Among 11 crystals that contain silicon, a crystal with a band gap of 6.2 eV (tolerance 0.2 eV) is sought. Each candidate is calculated separately with PBE0 in the unnamed code. Structures used in these calculations had been relaxed with r2SCAN.

Known values of mean atomic mass for all candidates:

```
candidate              mean atomic mass (u)
Zr3SiO8 (Pmmm)                           36
Na2La2Si3O10 (I4/mmm)                    33
Zn2SiGeSb4 (I-4)                         90
Si4Ge (C2/m)                             37
Si3GeO8 (P321)                           24
Si4Sn (C2/m)                             46
Zn2SiO4 (Pbam)                           32
CaMgSi2O6 (C2/c)                         22
K2La2Si3O10 (I4/mmm)                     35
HfTiSi2S8 (I-4m2)                        45
CaCdSi2O6 (C2/c)                         30
```

Selection rule, valid for crystals that contain silicon: a higher mean atomic mass mostly indicates a smaller band gap, according to earlier results. Candidate 1: CaMgSi2O6. Calculated band gap: 7.8 eV. Above target. Selecting a higher mean atomic mass: K2La2Si3O10, mean atomic mass 35 u, result 5.1 eV. The two most recent results, on a straight line, reach the target at a mean atomic mass of approximately 30 u. Calculated next: CaCdSi2O6 (30 u), with 6.1 eV. This crystal is the one sought, and the search ends.